Finding a chosen shear modulus in one of the crystals of space group Pnnm

Candidates: 9 crystals of space group Pnnm. Wanted: a shear modulus of 172.04 GPa, tolerance 4.00 GPa. The shear modulus is computed candidate by candidate with PET-MAD-S 1.6 in UPET 0.3.1.

For each candidate, the volume per atom is already known from earlier calculations. The values are:

```
candidate  volume per atom (Å³)
FeAs2                     14.99
ZrMoN2                    11.22
Mg3Al2S6                  20.37
NbMoN2                    10.42
TaMoN2                    10.42
VMoN2                      9.39
FeSe2                     16.54
HfMoN2                    11.00
TiMoN2                     9.94
```

Known trend for crystals of space group Pnnm: as volume per atom rises, shear modulus mostly falls. The choice of candidates follows this.

Candidate 1 is NbMoN2. The calculated shear modulus is 190.37 GPa. Too high. So the next pick has a larger volume per atom. ZrMoN2, with 11.22 Å³, gives 154.07 GPa. The two latest results on a straight line point to a volume per atom near 10.82 Å³. Of the remaining crystals, HfMoN2 is closest, with 11.00 Å³. It gives 171.58 GPa. This crystal fits. The search is complete after three runs.